# Finding the strain along [11-20] under uniaxial stress that gives CdCN2 (R-3m) the wanted transverse strain

We looked for the strain along [11-20] under uniaxial stress at which the transverse strain of CdCN2 (R-3m) comes to -0.227 %, give or take 0.040 %. All runs were done with PBEsol in the unnamed code. We only have calculations at -1.5, -0.75, +0.75 and +1.5 %, so those are the settings to choose from.

At +1.5 %, the first result is -0.428 %.

So far the result is too low. We know that a crystal that is stretched in one direction usually shrinks across it, so the search moves to +0.75 %. That run gives -0.215 %. That is within the tolerance, so the search stops here.